Finding the strain along [110] under uniaxial stress at which YN (rock salt) reaches a target volume per atom

For YN (rock salt), which strain along [110] under uniaxial stress brings the volume per atom to 14.23 Å³, within 0.01 Å³? We calculate it with PBEsol, using VASP. The settings we can actually compute are -1.6, -0.8, 0, +0.8 and +1.6 %, and no others.

Starting from 0 %, we obtain 14.30 Å³.

We are too high at the moment. We know that stretching a crystal usually gives it more volume. That points to -1.6 %, which gives 14.16 Å³.

Drawing a line through the last two points puts the target near -0.80 %. We take -0.8 %, the closest option, and get 14.23 Å³.

That lands within the tolerance around the target 14.23 Å³, and we stop.